We look among 15 crystals that contain molybdenum for one with a shear modulus of 24.42 GPa, within 0.50 GPa. The shear modulus is calculated with rVV10 in VASP 6.6.1, one candidate after another. The table below lists the formation energy of each candidate, as known from earlier calculations.

```
candidate,formation energy (eV/atom)
W3MoTe8 (P-6m2),-0.016
WMoS4 (P-6m2),-0.928
MoSe2 (R3m),-0.585
WMoTe4 (Pmma),-0.069
MoTeSe (P6_3mc),-0.357
MoSe2 (P6_3/mmc),-0.585
WMo3S8 (P-6m2),-0.946
W3MoSe8 (P-6m2),-0.483
WMoSe4 (P-6m2),-0.517
MoS2 (P6_3/mmc),-0.964
MoTe2 (P6_3/mmc),-0.171
MoTe2 (R3m),-0.169
WMoSe6 (Amm2),0.022
WMoTe4 (P-6m2),-0.068
MoO3 (Pnma),-2.110
```

Among crystals that contain molybdenum, a higher formation energy mostly goes with a lower shear modulus, as earlier results show. This tells us which candidates to try first. Our first calculation is for WMoSe4, and the result is 32.14 GPa. To bring the value down, the next candidate is WMoSe6, with a higher formation energy, namely 0.022 eV/atom. Its result is 20.64 GPa. A linear estimate based on the last two points places the target at a formation energy of roughly -0.155 eV/atom. We therefore calculate MoTe2 (R3m), whose formation energy of -0.169 eV/atom is closest, and obtain 24.17 GPa. This value lies within the tolerance of the target, so this crystal is the one we were looking for.